Which of 12 crystals of space group Pmmm that contain fluorine has a formation energy of −1.367 eV/atom, within 0.070 eV/atom? We calculate the formation energy for one candidate at a time with PET-MAD-S 1.6 in UPET. The volume per atom of every candidate is known from earlier calculations. The table lists them.

```json
[
  {"candidate": "ZnCd2Br4F2", "volume per atom (Å³)": 28.655},
  {"candidate": "TiPb3F10", "volume per atom (Å³)": 13.478},
  {"candidate": "CsPbIF2", "volume per atom (Å³)": 31.306},
  {"candidate": "Y2PCl2F", "volume per atom (Å³)": 25.342},
  {"candidate": "Sn2INF4", "volume per atom (Å³)": 22.772},
  {"candidate": "Sn2NClF4", "volume per atom (Å³)": 20.015},
  {"candidate": "ZrPb3F10", "volume per atom (Å³)": 14.000},
  {"candidate": "CsCdIF2", "volume per atom (Å³)": 26.567},
  {"candidate": "Sn2BrNF4", "volume per atom (Å³)": 21.084},
  {"candidate": "Zr2Pb2N3F3", "volume per atom (Å³)": 15.078},
  {"candidate": "HfPb3F10", "volume per atom (Å³)": 13.945},
  {"candidate": "SnPb3F10", "volume per atom (Å³)": 13.883}
]
```

A guide for crystals of space group Pmmm that contain fluorine: when the volume per atom is larger, the formation energy is mostly higher. Earlier results show this. Starting with Sn2BrNF4, we obtain −1.227 eV/atom. That is too high. So we take a crystal with a smaller volume per atom: Sn2NClF4, at 20.015 Å³. It gives −1.333 eV/atom. This is the crystal we looked for.